Calculations with LDA, carried out in VASP, are used to find the biaxial strain in the (11-20) plane that brings the in-plane stress of NaLiTaVO6 (R3) to −6.715 GPa, within 0.600 GPa. Calculations are available only at the following settings: -2.4, -1.2, +1.2 and +2.4 %.

The first run, at +1.2 %, gives 2.880 GPa. So far the result is too high, and more stretching needs more tensile stress. The search therefore moves to −1.2 %, which gives −3.139 GPa. A straight line through the last two runs reaches the target at about −2.6 %. The nearest available setting is −2.4 %, which gives −6.433 GPa. That result meets the target of −6.715 GPa within the tolerance, so no further runs are needed.